Here I looked for the biaxial strain in the (0001) plane that gives Ba2LaSbO6 (R-3) a minimum direct gap of 4.92 eV, allowing a deviation of 0.01 eV. All runs used rSCAN in VASP. Since the calculations can only be done at -1.5, -1, -0.5 and 0 %, the question really comes down to which of these settings gets closest.

I started at 0 %, which gives 4.87 eV.

Starting at an extreme setting has a useful consequence here: the value was too low, so every remaining candidate lies on the same side. The next run used −0.5 % and returned 4.92 eV. This result is within the tolerance, which ends the search.